## Pressure required for a target lattice parameter a in CuPd (CsCl type)

A target lattice parameter a of 2.956 Å, with a tolerance of 0.004 Å, is set for CuPd (CsCl type). The required pressure is located by calculations with r2SCAN in the unnamed plane-wave code. The available settings are limited to 0, 4, 8, 12 and 16 GPa.

The search is started at 0 GPa, where 2.980 Å is obtained. Because pressure usually shortens the lattice parameters, and the value so far is too high, the search was moved to 4 GPa. A value of 2.958 Å was found. The result is close enough to 2.956 Å, so the search is ended. In total, two runs were made.